**Picking, from films with (110) faces, a crystal with a chosen electron affinity**

Problem: which of 8 films with (110) faces has an electron affinity of 2.39 eV, within 0.05 eV? The electron affinity is calculated for one candidate at a time with RPBE+D3 in GPAW. All geometries come from an earlier relaxation with PBEsol. Earlier calculations give the following values of band gap for the candidates.

```
candidate     crystal structure                    film  band gap (eV)
AlSb(110)           zinc blende                  17.4 Å          0.678
SiO2(110)                 I-42d                   7.1 Å          4.202
BaTe(110)             rock salt                  19.7 Å          1.347
In2SbP(110)                   –  8 Å, Sb at the surface          0.574
Rb3I2Br(110)             P4/mmm                   9.1 Å          3.388
MgO(110)              rock salt                  10.4 Å          2.112
InP(110)                      –   8 Å, P at the surface          1.397
InAs(110)           zinc blende                   4.3 Å          1.606
```

Since earlier results for films with (110) faces show that a larger band gap mostly comes with a smaller electron affinity, the band gap serves as a guide.

For BaTe(110), the first candidate, the result is 2.51 eV. Too high, then. Next is InAs(110), whose band gap of 1.606 eV is larger, and it yields 3.38 eV. Contrary to expectation, InAs(110) takes us further from the target, a sign that band gap is not all that counts. We continue searching. To bring the value down, Rb3I2Br(110) is calculated (band gap 3.388 eV, larger): 1.54 eV. Too low, then. Next is MgO(110), whose band gap of 2.112 eV is smaller, and it yields 2.39 eV. This is the crystal we were looking for, so the search ends.